The biaxial strain in the (001) plane is varied for Al6CoPtRu4 (P4/mmm). The aim is a mean nearest-neighbour distance of 2.5490 Å, with a tolerance of 0.0010 Å. VASP 6.6.1 computes each run with r2SCAN. The search is limited to the settings -1, -0.5, 0, +0.5 and +1 %.

We start at +0.5 %. The result is 2.5549 Å. The value so far is too high. We know that stretching a crystal usually moves its atoms apart. The next setting is therefore 0 %. It gives 2.5491 Å. The target of 2.5490 Å is met within the tolerance. The search stops here.